This exercise looks for a formation energy of -1.25 eV/atom, within 0.08 eV/atom, among 12 crystals of space group I4mm. Candidates are run one after the other with SevenNet-0 in SevenNet 0.13.0. Earlier calculations give the mean nearest-neighbour distance for every candidate. These values are collected in the following table.

```
candidate,mean nearest-neighbour distance (Å)
HfTa2Nb2N5,2.195
BaAl2AuGe,2.759
Sr2Mn2ZnAs3,2.689
HfTiGe2O6,1.970
LaIn2SiGe,2.815
SnPbSeO2,2.418
ZrHf3Pb4O12,2.149
CeZnCuO4,2.043
InBiSeO2,2.428
TiTaMo,2.771
LaMgInO4,2.034
ScMn2AlAs,2.516
```

The search is guided by earlier results for crystals of space group I4mm: where the mean nearest-neighbour distance is larger, the formation energy is mostly higher too. We start with HfTiGe2O6 and obtain a formation energy of -2.29 eV/atom. We need a higher value and therefore a larger mean nearest-neighbour distance. The next candidate, InBiSeO2 (2.428 Å), yields -1.06 eV/atom. The last two results, joined by a straight line, point to a mean nearest-neighbour distance near 2.357 Å. Running SnPbSeO2, whose mean nearest-neighbour distance of 2.418 Å is the nearest among those left, gives -0.92 eV/atom. The rule of thumb fails for SnPbSeO2, whose result moved away from the target. Since the mean nearest-neighbour distance is not the only factor, we keep searching. Since the value is above the target, the next choice is HfTa2Nb2N5, whose mean nearest-neighbour distance is smaller at 2.195 Å. The result is -1.21 eV/atom. This crystal is the one that was looked for, and the search ends.